The task is to find, among 9 crystals that contain strontium, a crystal with a longitudinal speed of sound of 5.2 km/s, give or take 0.1 km/s. Calculations with PET-OMat-S+D3(BJ), carried out in UPET, are made for one candidate after another.

For each candidate, the mean atomic mass is known in advance, as shown in the following table.

```
candidate   structure  mean atomic mass (u)
Cs5Sr2Sb3      I4/mmm                120.51
SrMgSe2          R-3m                 67.47
Cs5SrCaP3       I-4m2                 88.52
SrCa2MgSi2     Pmc2_1                 41.38
SrAlGeH          P3m1                 47.06
Sr4Se3S         Pm-3m                 77.43
Cs5Sr2Bi3      I4/mmm                146.67
Sr2AlIn3S8         Pm                 57.37
SrScGeH         P-6m2                 51.55
```

For crystals that contain strontium, earlier results suggest that the mean atomic mass and the longitudinal speed of sound tend to move in opposite directions: a higher mean atomic mass mostly comes with a lower longitudinal speed of sound. This guides the choice of candidates.

Our first calculation is for Cs5Sr2Sb3, and it returns a longitudinal speed of sound of 2.6 km/s. That result is too low, so a crystal with a lower mean atomic mass comes next: SrCa2MgSi2, whose mean atomic mass is 41.38 u. It gives 5.2 km/s. This is within the tolerance around the target of 5.2 km/s, so the crystal sought has been found.